### A crystal with a chosen formation energy among crystals of space group Pm

Task: among 10 crystals of space group Pm, find one with a formation energy of -0.32 eV/atom, within 0.03 eV/atom. Method: PBEsol. Program: VASP. One candidate per run.

The candidates, with their known mean atomic mass:

```
candidate        mean atomic mass (u)
Mg2GaIn2Hg                      91.43
SiGe4Sn2Pb                      95.40
Sn3C                            92.04
CdPbSe2O6                       57.35
GaIn3As2P2                      78.25
V3PtSi4                         57.53
Mg3Cd2Hg5TeSeS8                 88.19
Al4Ga2Sb3P3                     58.80
Cd2Hg2Te3S                     130.11
CuAg3Au2Sn2                    127.31
```

For crystals of space group Pm, earlier results link mean atomic mass and formation energy. A higher mean atomic mass mostly comes with a higher formation energy. The choice below follows this.

1. The search starts with CdPbSe2O6. Result: -1.02 eV/atom.
2. The last result is too low, so the search moves to a higher mean atomic mass. Sn3C (92.04 u) gives 0.52 eV/atom.
3. A straight line through the last two results puts the target at a mean atomic mass of about 73.12 u. Closest among those left is GaIn3As2P2 (78.25 u), which gives -0.20 eV/atom.
4. The last result is too high, so the search moves to a lower mean atomic mass. Al4Ga2Sb3P3 (58.80 u) gives -0.23 eV/atom.
5. This is too high. The next choice is V3PtSi4, whose mean atomic mass is lower, at 57.53 u. It gives -0.37 eV/atom.

Search ended. Based on the results so far and the search rule, the wanted crystal should have a mean atomic mass between 57.53 u and 58.80 u. No untried candidate lies in this range. The closest result was that of V3PtSi4, with -0.37 eV/atom.